Screening sheets that contain germanium by electron affinity

Among 12 sheets that contain germanium, one with an electron affinity of 4.171 eV is sought, within 0.080 eV. The candidates are calculated one by one with LDA in CP2K 2026.2.

For reference, the table gives the mean nearest-neighbour distance of all candidates. The numbers are from earlier calculations.

| candidate | form | mean nearest-neighbour distance (Å) |
|---|---|---|
| GeBiSbTe4 | 2 layers | 2.9812 |
| GaGeTe | 2 layers | 2.4828 |
| Ge8Te5Se3 | single layer | 2.6049 |
| Ge2Bi2S5 | single layer | 2.6787 |
| GeSn2Se6 | single layer | 2.6056 |
| GeC | 2 layers | 1.8299 |
| GeO | single layer | 2.0511 |
| GePbS2 | single layer | 2.4664 |
| Ge6TeS5 | single layer | 2.4014 |
| GeSn2S6 | single layer | 2.4355 |
| GeTe | 2 layers | 2.7406 |
| GeSn3Se8 | single layer | 2.6096 |

Earlier results for sheets that contain germanium show a trend. Those with a larger mean nearest-neighbour distance mostly have a larger electron affinity. This trend guides the choice of candidates.

First, GeSn3Se8 is calculated. It gives 5.592 eV. The value is too high. The next crystal, Ge6TeS5, has a smaller mean nearest-neighbour distance of 2.4014 Å. The result is 3.540 eV. The last two results, joined by a straight line, suggest a mean nearest-neighbour distance of about 2.4654 Å. GePbS2 is nearest among those left, at 2.4664 Å. It gives 3.260 eV. GePbS2 did not follow the tendency. Its result is further from the target. The mean nearest-neighbour distance is not the whole story, and the search goes on. Since the value falls short of the target, I took GeSn2Se6, whose mean nearest-neighbour distance is larger at 2.6056 Å. The result was 5.580 eV. A straight line through the last two results puts the target at a mean nearest-neighbour distance of about 2.5211 Å. Of the crystals left, GaGeTe comes nearest, with 2.4828 Å. It gives 4.142 eV. This matches the target of 4.171 eV within the tolerance. The search ends with this crystal.